There are 14 crystals of space group R-3m. We need one with a mean nearest-neighbour distance of 2.1723 Å within 0.0300 Å. Each candidate is run separately with r2SCAN+rVV10 in VASP 6.6.1.

The table lists the known mean atomic mass of each candidate.

| candidate | mean atomic mass (u) |
|---|---|
| NaInS2 | 50.5 |
| NaAsSe2 | 64.0 |
| Zr2Ti4NbN7 | 40.3 |
| Ta2N | 125.3 |
| Ge | 72.6 |
| PbBi2Te4 | 162.2 |
| AlSiTe | 60.9 |
| B6O | 11.6 |
| Pt3Te4 | 156.5 |
| Sc2Se3 | 65.4 |
| InS | 73.4 |
| As | 74.9 |
| Sc2GeTe2Se2 | 82.2 |
| TiTaO4 | 48.8 |

Earlier results on crystals of space group R-3m are used here. In that group, the mean nearest-neighbour distance is mostly larger where the mean atomic mass is higher. Run 1 is B6O. The mean nearest-neighbour distance comes out at 1.5748 Å. Too low. Next is a crystal with a higher mean atomic mass: Sc2GeTe2Se2, at 82.2 u. It gives 2.6697 Å. Linear estimate from the last two results: mean atomic mass near 50.1 u. Closest remaining candidate: NaInS2, at 50.5 u. Result: 2.6946 Å. NaInS2 went the wrong way. So the mean atomic mass is not all that counts. We go on. As the value exceeds the target, a crystal with a lower mean atomic mass is chosen next. This is Zr2Ti4NbN7, at 40.3 u, and the result is 2.1698 Å. That matches the target of 2.1723 Å. This is the crystal sought.